**Finding the uniaxial strain along z that gives SiC (wurtzite) a chosen minimum direct gap**

The minimum direct gap of SiC (wurtzite) is to be brought to 3.73 eV, within 0.01 eV, by varying the uniaxial strain along z. Each run is an LDA calculation in the unnamed plane-wave code. Runs are possible only at the following settings: -3, -2.4, -1.8, -0.6 and 0 %.

A first run at 0 % yields 3.92 eV.

An extreme setting was tried first, and its value is too high. The search therefore moves to the remaining side, starting with -0.6 %, which yields 3.88 eV.

The last two runs give a linear estimate of about -2.85 %. At -3 %, the nearest available setting, the result is 3.73 eV.

This lies within the tolerance of the target, so no further run is needed. Total: three runs.